### The biaxial strain in the (001) plane at which GaP (zinc blende) reaches a chosen mean nearest-neighbour distance

At which biaxial strain in the (001) plane does the mean nearest-neighbour distance of GaP (zinc blende) reach 2.3972 Å, within 0.0010 Å? To answer this I ran calculations with MACE-MPA-0 in MACE 0.3.16. The calculations can only be carried out at -1.5, -0.75, 0, +0.75 and +1.5 %, so the answer is limited to these settings.

I began at −1.5 %, which gave 2.3726 Å.

It is known that stretching a crystal usually moves its atoms apart. As the value was too low, the next run used −0.75 %, and the result was 2.3788 Å.

A linear estimate from the last two runs places the target at about +1.48 %. I ran the nearest available setting, +1.5 %, and obtained 2.3966 Å.

With this result the target is met within the tolerance, after three runs.